Calculations with r2SCAN in the unnamed plane-wave code are used to find the biaxial strain in the (100) plane at which the volume per atom of Si9Ge3N16 (P1) equals 10.835 Å³ within 0.010 Å³. The choice is limited to -1.5, -1, -0.5 and 0 %, since calculations are possible at these settings and at no others.

Starting at 0 %, the result is 10.908 Å³.

It is known that stretching a crystal usually gives it more volume. Because the current value is too high, the next run used -0.5 % and obtained 10.831 Å³.

This is within the tolerance. The search is complete after two runs.

Between the runs, interpolation puts exactly 10.835 Å³ at about -0.474 %.